### Which strain along [010] under uniaxial stress puts the uniaxial stress of Ge3SnO8 (Immm) where I want it

I want to find the strain along [010] under uniaxial stress at which the uniaxial stress of Ge3SnO8 (Immm) reaches -9.1 GPa, within 0.9 GPa, using PBEsol calculations in VASP 6.6.1. Runs are possible at -2.4, -1.2, +1.2 and +2.4 % and at no other setting.

Starting at -1.2 %, I get -4.6 GPa. So far the result is too high. I know that more stretching needs more tensile stress, so the next setting to try was -2.4 %. It gave -9.6 GPa. Good enough: the result is within tolerance, and I made two runs in total. I estimate by interpolation that exactly -9.1 GPa lies at about -2.28 %.